## Thickness of a film with (001) faces and the ionisation energy of AlN (rock salt): locating a target value

We want the ionisation energy of AlN (rock salt) to be 5.62 eV, within 0.01 eV. The question is which thickness of a film with (001) faces gives this. Calculations with HSE06 in VASP answer it. The crystal structures were relaxed beforehand with PBEsol. Only the following settings can be computed: 6.1, 8.1, 10.1 and 12.2 Å.

Start with 10.1 Å. The calculation returns 5.58 eV. The value falls short of the target. A second point is needed to see the trend. At 12.2 Å we get 5.56 eV. We moved away from the target. We turn around and try 6.1 Å. The result is 5.66 eV. The results at 6.1 Å and 10.1 Å lie on either side of the target. We try 8.1 Å, which lies between them. The result is 5.62 eV. The result lies within the tolerance. We are done after four runs.

For reference, the runs are listed below in the order in which they were made.

```
thickness (Å)  ionisation energy (eV)
10.1                             5.58
12.2                             5.56
6.1                              5.66
8.1                              5.62
```